Among 13 crystals of space group R3, the workflow searches for one with a Debye temperature of 468.1 K within 10.0 K. The Debye temperature is obtained from MACE-MPA-0 calculations in MACE 0.3.16, one candidate at a time.

Before the search begins, the mean nearest-neighbour distance of each candidate is taken from earlier calculations and listed in the table that follows.

| candidate | mean nearest-neighbour distance (Å) |
|---|---|
| Mg2TiGeS6 | 2.384 |
| Sc3BiO6 | 2.122 |
| Hf2FeCuO6 | 2.064 |
| LaY2ScO6 | 2.197 |
| Al3InO6 | 1.908 |
| Pt4SbAs7 | 2.495 |
| Y2ScInO6 | 2.153 |
| MnCo3Ge3Pb | 2.431 |
| Sc2TiInO6 | 2.058 |
| Co3RhSi4 | 2.337 |
| MnCdSn2O6 | 2.101 |
| Al8AsP7 | 2.345 |
| Cd2SiGeO6 | 1.913 |

The choice of candidates is guided by earlier results for crystals of space group R3: there, a larger mean nearest-neighbour distance mostly comes with a lower Debye temperature.

Starting with Co3RhSi4, the calculated Debye temperature is 597.9 K.

Because the value is too high, the search turns to Pt4SbAs7, which has a larger mean nearest-neighbour distance (2.495 Å). The calculation gives 307.3 K.

The last two results, joined by a straight line, meet the target at a mean nearest-neighbour distance of about 2.408 Å. Of the remaining crystals, MnCo3Ge3Pb (2.431 Å) is closest. It gives 270.9 K.

The calculation for MnCo3Ge3Pb did not follow the rule of thumb and moved away from the target. This means the mean nearest-neighbour distance does not account for everything, and further candidates are tried. Because the value is too low, the search turns to Al8AsP7, which has a smaller mean nearest-neighbour distance (2.345 Å). The calculation gives 473.9 K.

With this result inside the tolerance, the crystal is identified, and the workflow stops after four runs.